**Searching crystals with the wurtzite structure for a wanted minimum direct gap**

The question is which of 9 crystals with the wurtzite structure has a minimum direct gap of 4.2 eV, within 0.1 eV. The minimum direct gap is calculated for one candidate at a time with AM05 in SIESTA. Earlier calculations provide the mean nearest-neighbour distance for all candidates, listed here.

```json
[
  {"candidate": "CuBr", "mean nearest-neighbour distance (Å)": 2.4451},
  {"candidate": "AlP", "mean nearest-neighbour distance (Å)": 2.3780},
  {"candidate": "GaP", "mean nearest-neighbour distance (Å)": 2.3676},
  {"candidate": "CdTe", "mean nearest-neighbour distance (Å)": 2.8365},
  {"candidate": "AlN", "mean nearest-neighbour distance (Å)": 1.8942},
  {"candidate": "AlAs", "mean nearest-neighbour distance (Å)": 2.4722},
  {"candidate": "GaN", "mean nearest-neighbour distance (Å)": 1.9532},
  {"candidate": "ZnO", "mean nearest-neighbour distance (Å)": 1.9707},
  {"candidate": "InP", "mean nearest-neighbour distance (Å)": 2.5618}
]
```

For crystals with the wurtzite structure, earlier results suggest that a larger mean nearest-neighbour distance mostly goes with a smaller minimum direct gap, and the choice of candidates follows this.

1. InP is calculated first and gives 0.7 eV.
2. The value falls short, so I move to AlN, where the mean nearest-neighbour distance is smaller (1.8942 Å). It gives 4.2 eV.

So this is the crystal that fits the target of 4.2 eV. The search ends after two runs.